The density of states near the Fermi level of crystals of 5 elements and the search for a wanted value

We seek, among 11 crystals of 5 elements, a crystal with a density of states near the Fermi level of 0.63 states/eV per atom to within 0.02 states/eV per atom. Each candidate is calculated in turn with rev-vdW-DF2, using VASP.

The volume per atom of each candidate is already known from earlier calculations and is listed in the following table.

| candidate | structure | volume per atom (Å³) |
|---|---|---|
| NbMoTe2SeS | P3m1 | 22.66 |
| TaMoTe2SeS | P3m1 | 22.77 |
| Nb3Ru3Si2GeSn | Pm | 17.20 |
| ZrMoTe2SeS | P3m1 | 23.98 |
| Mg2Mn2Te2SeS | P4mm | 21.96 |
| Nb3Pt3Si2GeSn | Pm | 17.46 |
| Nb3Ni3Si2GeSn | Pm | 15.75 |
| Mg2Hg2Te2SeS | P4mm | 24.57 |
| Mg2Zn2Te2SeS | P4mm | 22.14 |
| Nb3Ir3Si2GeSn | Pm | 17.46 |
| Nb3Co3Si2GeSn | Pm | 15.57 |

Earlier results for crystals of 5 elements show that those with a larger volume per atom mostly have a lower density of states near the Fermi level. This guides the choice among the candidates.

The search starts with Mg2Zn2Te2SeS, and the result is 0.13 states/eV per atom. This is too low, so a crystal with a smaller volume per atom comes next: Nb3Co3Si2GeSn, whose volume per atom is 15.57 Å³. It gives 0.89 states/eV per atom. Being too high, this points towards a larger volume per atom. The candidate Mg2Mn2Te2SeS, with a volume per atom of 21.96 Å³, gives 0.29 states/eV per atom. Being too low, this points towards a smaller volume per atom. The candidate Nb3Ni3Si2GeSn, with a volume per atom of 15.75 Å³, gives 0.62 states/eV per atom. This meets the target 0.63 states/eV per atom within the tolerance, and the search among the crystals concludes after four runs.